Screening crystals of space group Amm2 for a target minimum direct gap

To find which of 9 crystals of space group Amm2 came to a minimum direct gap of 3.38 eV, within 0.10 eV, candidates were calculated singly in VASP with r2SCAN+rVV10. Structural relaxation had been done beforehand with PBE+D3(BJ). Below, the already known mean atomic mass is listed for every candidate.

| candidate | mean atomic mass (u) |
|---|---|
| ScB5N6 | 15.3 |
| AlB5N6 | 13.8 |
| Zn5CdO6 | 44.6 |
| GaB5P2N4 | 20.1 |
| AlBN2 | 16.5 |
| InB5N6 | 21.1 |
| Sn3PbO4 | 78.4 |
| Zn5CdTe6 | 100.4 |
| In2B4P3N3 | 34.0 |

For crystals of space group Amm2, earlier results indicated that the minimum direct gap was mostly smaller where the mean atomic mass was higher. This rule guided the search.

Sn3PbO4 was calculated first. Its minimum direct gap was 1.91 eV.

To raise the value, In2B4P3N3 was calculated next, its mean atomic mass being 34.0 u and thus lower. The result was 0.72 eV.

Contrary to the rule of thumb, In2B4P3N3 gave a value further from the target. The mean atomic mass alone did not decide the outcome. A candidate with a lower mean atomic mass was needed because the result was too low. AlB5N6, with 13.8 u, gave 3.35 eV.

The search ended here, since this was the crystal that had been sought.